The question is at which biaxial strain in the (001) plane the maximum zone-centre phonon frequency without LO shift of SnO2 (rutile) reaches 931.7 cm⁻¹, to within 4.0 cm⁻¹. We answer it by calculation with rigid-ion Morse in LAMMPS 22 Jul 2025. The calculations are limited to a fixed set of settings, namely -3, -2, -1 and 0 %, and no values in between are available.

At -2 %, the starting point, the result is 904.9 cm⁻¹.
We are too low, but one run does not show which direction raises the value. A second run at 0 % gives 857.2 cm⁻¹.
Treating the last two runs as lying on a straight line, the target falls at about -3.1 %. At -3 %, the nearest available setting, we find 929.9 cm⁻¹.
The result is close enough to the target of 931.7 cm⁻¹, and no further runs are needed.

The table below lists every run described above, in the order in which they were made.

| strain (%) | max. phonon at Γ, no LO shift (cm⁻¹) |
|---|---|
| -2 | 904.9 |
| 0 | 857.2 |
| -3 | 929.9 |